Screening films with (110) faces by ionisation energy

The aim was to find, among 11 films with (110) faces, one whose ionisation energy is 7.65 eV to within 0.20 eV, calculating candidates one after another with HSE06@PBE in GPAW 26.7.0. Each structure was first relaxed with r2SCAN, and these calculations started from the result.

For each candidate the band gap is already known from earlier calculations:

| candidate | crystal structure | film | band gap (eV) |
|---|---|---|---|
| Si2N2O(110) | Cmc2_1 | 14.2 Å | 5.27 |
| SrF2(110) | fluorite | 16.3 Å | 7.45 |
| InAgS2(110) | I-42d | 6.3 Å | 2.56 |
| SnS2(110) | I-42d | 9.7 Å | 2.67 |
| NaLiSiH6(110) | F-43m | 7.5 Å | 2.73 |
| LiInO2(110) | I4_1/amd | 6.1 Å | 3.12 |
| K2SiF6(110) | Fm-3m | 5.7 Å | 8.90 |
| C(110) | diamond | 13.8 Å, H-capped | 2.72 |
| SiC(110) | zinc blende | 15.4 Å, H-capped | 2.61 |
| AlPO4(110) | C222_1 | 10.2 Å | 7.16 |
| GaAgSe2(110) | I-42d | 6.3 Å | 2.45 |

Among films with (110) faces, a larger band gap has mostly gone with a higher ionisation energy in earlier results, and this guides which candidate to try. The search began with K2SiF6(110), with a result of 10.06 eV. The value is above the target, and the next candidate therefore has a smaller band gap. For Si2N2O(110), with 5.27 eV, the result is 7.67 eV. With this the target of 7.65 eV is met within the tolerance, and this crystal is the answer.